Question: at what biaxial strain in the (10-10) plane is the volume per atom of PtTe2 (CdI2 type) equal to 25.568 Å³, within 0.030 Å³? Method: PBE calculations with VASP. Keep in mind that runs can be done at -1.5, -1, -0.5 and 0 % and nowhere in between.

The first run, at 0 %, gives 25.947 Å³.
Because stretching a crystal usually gives it more volume, a value that is too high points to -1 %. That run gives 25.581 Å³.
That is close enough to the target of 25.568 Å³, and we are done after two runs.